Our aim is to tune the biaxial strain in the (111) plane until the Fermi velocity of YZn (CsCl type) equals 3.66 ×10⁵ m/s within 0.01 ×10⁵ m/s, with every step computed using r2SCAN in the unnamed plane-wave code. For this question we are restricted to runs at -2, -1, 0, +1 and +2 %.

The search opens with a run at 0 %, and the result is 3.78 ×10⁵ m/s. Because the value exceeds the target and one point alone does not reveal the trend, we add a run at -2 %, which yields 3.65 ×10⁵ m/s.

Since this is within the tolerance, no further runs are needed, and the search ends after two runs. If we interpolate between the calculated points, the value of exactly 3.66 ×10⁵ m/s corresponds to roughly -1.85 %.